This search looks for the share of Pb replaced by Cd that brings the band gap of PbBr2 (single layer) to 3.95 eV within 0.04 eV. All runs use r2SCAN in the unnamed code. The available settings are 0, 33.3, 66.7 and 100 %, and runs at settings in between are not possible.

The search begins at 66.7 %, which gives 3.84 eV. The result lies below the target. To find out which way to move, a second run is made at 0 %, giving 3.18 eV. Next comes 100 %, on the other side, because the last step moved away from the target. The result is 3.97 eV. The search is complete after three runs, since the value meets the tolerance.